Which of 8 crystals that contain ruthenium has a density of states near the Fermi level of 0.972 states/eV per atom, within 0.010 states/eV per atom? We calculate the density of states near the Fermi level for one candidate at a time with PBE+D3(BJ) in the unnamed plane-wave code. The table lists the volume per atom of each candidate from earlier calculations.

```
candidate,volume per atom (Å³)
NbRu3 (Cu3Au type),14.4
PdRu3 (Cu3Au type),13.7
IrRu3 (Cu3Au type),13.6
RuWO4 (P-6m2),11.6
AgRu3 (Cu3Au type),14.3
RhRu3 (Cu3Au type),13.5
RuSe2 (CdI2 type),18.8
RuSe2 (P6_3/mmc),19.6
```

For crystals that contain ruthenium, earlier results link the two properties. Those with a larger volume per atom mostly have a higher density of states near the Fermi level. The next candidate is chosen on this basis. Candidate 1 is NbRu3, with a result of 1.099 states/eV per atom. The result is above the target. Next is RhRu3, whose volume per atom is smaller, at 13.5 Å³. It gives 0.967 states/eV per atom. This is the one that was looked for. The search stops after two runs.